### Looking through crystals that contain oxygen for a set value of minimum direct gap

This search goes through 11 crystals that contain oxygen one at a time, calculating the minimum direct gap with r2SCANh in VASP, until one reaches 5.04 eV within 0.10 eV. These runs used structures relaxed previously with PBEsol.

The mean atomic mass is available for all the candidates, as follows.

| candidate | mean atomic mass (u) |
|---|---|
| Mg3Zn4CdO8 (Pm) | 35.93 |
| TiO2 (P6_422) | 26.62 |
| Ta2SO4 (C2/m) | 65.42 |
| ZnO (zinc blende) | 40.69 |
| CaTiO3 (cubic perovskite) | 27.19 |
| Ba2ZrTiO6 (P4/mmm) | 50.97 |
| ZrSnO3 (P4mm) | 51.59 |
| Nb2O5 (Pmmn) | 37.97 |
| ZrGeO4 (Pc) | 37.98 |
| SnO2 (Fd-3m) | 50.24 |
| Ti3SnO8 (P-4) | 32.53 |

Among crystals that contain oxygen, a higher mean atomic mass has mostly gone with a smaller minimum direct gap in earlier results. The search uses this as a guide. First up is Ba2ZrTiO6, which gives 3.17 eV. As the result is below the target, the next candidate should have a lower mean atomic mass. Ti3SnO8, at 32.53 u, comes out at 5.05 eV. With 5.05 eV for Ti3SnO8, the target of 5.04 eV is met, and the search ends after two runs.